Determination of the biaxial strain in the (0001) plane yielding a specified volume per atom for GaAlN2 (P3m1)

Calculations with BLYP in VASP were used to find the biaxial strain in the (0001) plane at which GaAlN2 (P3m1) attains a volume per atom of 11.707 Å³, within 0.010 Å³. No settings other than -0.5, 0, +0.5 and +1 % can be used in the calculations.

At 0 %, the first calculation yielded 11.525 Å³. The result up to this point was too low. This, together with the fact that stretching a crystal usually gives it more volume, led to +0.5 % being calculated next, and 11.617 Å³ was obtained.

According to a straight line through the two latest results, the target lies at about +0.99 %. At +1 %, the nearest possible setting, 11.709 Å³ was obtained. This lies within the tolerance, and the search was ended after three runs.